At which biaxial strain in the (001) plane does the volume per atom of VWMo2S8 (Pmm2) come to 18.3 Å³, within 0.1 Å³? This is answered with calculations in GPAW 26.7.0, using PBE+D3(BJ). The available settings are limited to 0, +1.5, +3 and +4.5 %.

A first calculation at +3 % yields 17.9 Å³. The current value is too low. From physics, stretching a crystal usually gives it more volume. The search therefore moves to +4.5 %. This run gives 18.3 Å³. That meets the target of 18.3 Å³. No further runs are needed.